### Volume per atom of BaNbO3 (cubic perovskite) versus share of Nb replaced by Hf: search for a target value

The aim is to find the share of Nb replaced by Hf at which the volume per atom of BaNbO3 (cubic perovskite) reaches 14.75 Å³, within 0.02 Å³. Calculations with MACE-MPA-0 in MACE are used. Results can be obtained for 0, 25, 50 and 75 %, but not for intermediate or other settings.

We start at 50 % and obtain 14.66 Å³. Too low, and the direction is not yet known. A probe at 75 % gives 14.76 Å³. This is within tolerance of the target, 14.75 Å³, and the search ends after two runs.